## Finding the biaxial strain in the (001) plane that gives Al3InBi3As (Cm) a chosen mean nearest-neighbour distance

At which biaxial strain in the (001) plane does Al3InBi3As (Cm) reach a mean nearest-neighbour distance of 2.6314 Å, within 0.0020 Å? We determine this by PBEsol calculations with VASP. Keep in mind that calculations are possible at -2.4, -1.2, 0, +1.2 and +2.4 % and at no other settings.

We start at 0 % and obtain 2.6366 Å.

Known from physics: stretching a crystal usually moves its atoms apart. With the current value too high, the search moves to -1.2 % and obtains 2.6255 Å.

The search ends without a match. The settings -1.2 % and 0 % are neighbours, and the target of 2.6314 Å lies between their results, but neither result is within the tolerance. The closer of the two is 0 %, with 2.6366 Å. A straight line between the two results reaches the target at about -0.6 %.